A shear modulus of 131.05 GPa, to within 6.00 GPa, is the aim of a search among 10 crystals of three elements. Candidates are calculated one at a time with r2SCAN in the unnamed code.

Values of the volume per atom, obtained in earlier calculations, are given for each candidate in the following table.

```
candidate         volume per atom (Å³)
NbV5Ni2 (P-4m2)                 13.122
Rb2SeBr6 (Fm-3m)                33.383
YSc4N5 (I4/m)                   12.069
Fe2Ni4Pt3 (C2/m)                12.637
TiVO4 (Pmn2_1)                  10.965
TaNbN2 (P-6m2)                  10.624
Li2HCl (R-3m)                   13.153
Au2BrCl (I4_1md)                27.562
GaAlN2 (P3m1)                   10.895
AlInP2 (P-4m2)                  22.964
```

The choice is guided by earlier results for crystals of three elements, in which those with a larger volume per atom mostly have a lower shear modulus. The first candidate is Au2BrCl, for which a shear modulus of 2.20 GPa is obtained. The result falls short of the target, and a candidate with a smaller volume per atom is therefore chosen, namely Li2HCl (13.153 Å³). It yields 18.17 GPa. The value lies below the target. The next candidate, TaNbN2, has a smaller volume per atom (10.624 Å³) and yields 244.25 GPa. A volume per atom of about 11.890 Å³ is estimated for the target by a straight line through the last two points. YSc4N5, with 12.069 Å³, comes nearest and yields 154.26 GPa. The last two results, joined by a straight line, suggest a volume per atom of about 12.442 Å³. Among those left, Fe2Ni4Pt3 (12.637 Å³) is closest, and it gives 75.60 GPa. No crystal was found. To reach 131.05 GPa, a volume per atom between 12.069 Å³ and 12.637 Å³ would be required according to the results and the search rule, and no untried candidate has one. The value for YSc4N5, 154.26 GPa, came closest.